### Finding a target refractive index among crystals that contain tin

Which of 12 crystals that contain tin has a refractive index of 2.535, within 0.030? We calculate the refractive index with r2SCAN in the unnamed plane-wave code, one candidate at a time.

Here is the minimum direct gap for each candidate, taken from earlier calculations.

```
candidate         structure  minimum direct gap (eV)
SnSe2                 I-42d                      1.7
SnS2                  Fd-3m                      1.6
Zn4SiSnO8             F-43m                      2.1
TiSnO4               I4_1md                      2.2
CsSnBr3                Pnma                      3.0
MgCdSn2P4               I-4                      1.3
GeSnSe4                 I-4                      1.9
SnSiO4                   P2                      2.9
MgSnB2O6                R-3                      4.8
ZrSnO3                  R3m                      3.2
BaSnO3     cubic perovskite                      2.0
Cs2SnF6               Fm-3m                      6.8
```

In crystals that contain tin, minimum direct gap and refractive index mostly move in opposite directions: a larger minimum direct gap goes with a lower refractive index. Earlier results show this, and we use it here.

The search begins with SnSiO4, which gives 1.726.

Too low. We move to a smaller minimum direct gap and pick SnS2, whose minimum direct gap is 1.6 eV. This gives 2.526.

That matches the target. The search stops here.